Search for a target minimum optical phonon frequency among crystals of the CdI2 type

The question is which of 8 crystals of the CdI2 type has a minimum optical phonon frequency of 287 cm⁻¹, within 8 cm⁻¹. The minimum optical phonon frequency is calculated with optB88-vdW in CP2K 2026.2, one candidate at a time.

The bulk modulus of each candidate is known from earlier calculations and is listed in the following table.

| candidate | bulk modulus (GPa) |
|---|---|
| SiSe2 | 39 |
| SnSe2 | 32 |
| TiSe2 | 35 |
| SiS2 | 49 |
| PtS2 | 54 |
| HfTe2 | 28 |
| LiAu2 | 95 |
| SiO2 | 104 |

In earlier results for crystals of the CdI2 type, the bulk modulus and the minimum optical phonon frequency mostly rise together, and this relation guided which candidate came next.

1. The search begins with SiO2, which gives 527 cm⁻¹.
2. As the value is above the target, PtS2 is chosen next for its lower bulk modulus of 54 GPa, and it gives 286 cm⁻¹.

This crystal is therefore the one that was sought, and the search ended there.